Which of 9 crystals of four elements has a maximum zone-centre phonon frequency without LO shift of 420 cm⁻¹, within 20 cm⁻¹? The maximum zone-centre phonon frequency without LO shift is calculated for one candidate at a time, with PET-MAD-S 1.6 in UPET 0.3.1.

The candidates are listed below together with their known mean atomic mass.

```
candidate,structure,mean atomic mass (u)
SrHfMoO6,F-43m,50.9
InCuAu2Sn4,Pmn2_1,130.9
GaIn2SbAs2,I4mm,95.2
In3Ag3PbSb,Pm,124.6
Al3In2Sb4N,R3m,81.2
AlAuPt2F12,P-1,52.6
LaPt2GeSn,Pmm2,144.1
Ti3MoSi3Ge,Pm,49.6
ScAs2S4I,P4/mmm,56.2
```

In the earlier results for crystals of four elements, the maximum zone-centre phonon frequency without LO shift was mostly lower for crystals whose mean atomic mass is higher. This trend guided the order in which candidates were examined.

1. The calculation for the first candidate, Al3In2Sb4N, yields 711 cm⁻¹.
2. A crystal with a higher mean atomic mass is required, as the last value is too high. In3Ag3PbSb, whose mean atomic mass is 124.6 u, yields 168 cm⁻¹.
3. A straight line through the last two results puts the target at a mean atomic mass of about 104.5 u. Of the remaining candidates, GaIn2SbAs2 comes closest (95.2 u), and it gives 178 cm⁻¹.

The search was stopped after three runs. A mean atomic mass between 81.2 u and 95.2 u is expected for the wanted crystal, as inferred from the results collected and from the rule followed in the search. None of the candidates left untried lies in that interval. Of the crystals computed, GaIn2SbAs2 came closest, with 178 cm⁻¹.